Among 11 crystals that contain lithium, the aim was to find one whose band gap is 2.17 eV, give or take 0.09 eV. Each candidate was calculated in turn with rev-vdW-DF2, using CP2K 2026.2. Bear in mind that the structures were relaxed with a different method, r2SCAN, before these runs.

We already have the mean atomic mass for all of them, as listed here.

```
candidate            mean atomic mass (u)
LiMgPdSn (F-43m)                    64.09
Ca2LiMg2B3N6 (Fmmm)                 18.01
LiBiTeO6 (Imma)                     48.83
Ca4LiB3N6 (Im-3m)                   20.27
LiMg4B3N6 (Im-3m)                   15.76
LiMgPdSn (P4/nmm)                   64.09
LiZr (P4/nmm)                       49.08
Cs2LiYCl6 (Fm-3m)                   57.44
LiAg3Pd2H4 (Amm2)                   54.74
LiMgPdSn (P-42m)                    64.09
CaLiMg3B3N6 (R-3m)                  16.89
```

For crystals that contain lithium, previous results suggest that where the mean atomic mass is higher, the band gap is mostly smaller. I let that guide the search.

The first candidate was LiMgPdSn (F-43m), with a band gap of 0.00 eV. The value falls short, which calls for a lower mean atomic mass. LiBiTeO6, with 48.83 u, gave 0.33 eV. Since the result is below the target, I picked Ca4LiB3N6, whose mean atomic mass is lower, at 20.27 u. It came out at 2.17 eV. So this is the crystal in question, and the search ended after three runs.